The question is at which biaxial strain in the (0001) plane the density of FeMoSn (P6_3/mmc) reaches 9.80 g/cm³, within 0.02 g/cm³. We answer it with PBEsol calculations in VASP. Only -3, -2, -1 and 0 % are possible settings for a run here.

The first calculation is at -3 %, and it gives 10.17 g/cm³. So far the result is too high. The physics helps here: stretching a crystal usually lowers its density. Following that, we run -2 % and obtain 10.04 g/cm³. Fit a straight line to the last two results and the target lands at roughly -0.2 %. At 0 %, the nearest setting, we get 9.79 g/cm³. The result matches 9.80 g/cm³ within the tolerance, which ends the search after three runs.